### Protocol: the biaxial strain in the (0001) plane needed for a target mean nearest-neighbour distance of CdZnS2 (P3m1)

Using LAMMPS 22 Jul 2025 with Stillinger-Weber, I determine at which biaxial strain in the (0001) plane the mean nearest-neighbour distance of CdZnS2 (P3m1) is 2.3816 Å, to within 0.0010 Å. The set of settings I can compute is fixed to -4.5, -3, -1.5 and 0 %, and no other setting can be checked.

I start at 0 %. The result is 2.3920 Å. The result so far is too high. Since stretching a crystal usually moves its atoms apart, I move to -3 %, which gives 2.3717 Å. From a straight line through the last two results, I expect the target near -1.5 %. At -1.5 %, the nearest setting I can use, the result is 2.3813 Å. The result lies within the tolerance. I end the search after three runs.